Goal: a mean nearest-neighbour distance of 2.673 Å for Rb2SnCl6 (Fm-3m), within 0.002 Å, set by pressure. All runs are r2SCAN calculations in VASP 6.6.1. The answer must come from runs at 0, 0.5, 1, 1.5 and 2 GPa, since these are the only settings that can be computed.

The first run, at 0 GPa, gives 2.702 Å. The current value is too high, and pressure usually brings the atoms closer together. The search therefore moves to 0.5 GPa. The result there is 2.690 Å. The last two runs, joined by a straight line, meet the target at roughly 1.21 GPa. The next run is at 1 GPa: 2.681 Å. A straight line through the last two runs reaches the target near 1.44 GPa. The nearest available setting, 1.5 GPa, gives 2.672 Å. That meets the target within the tolerance. The search stops here after four runs.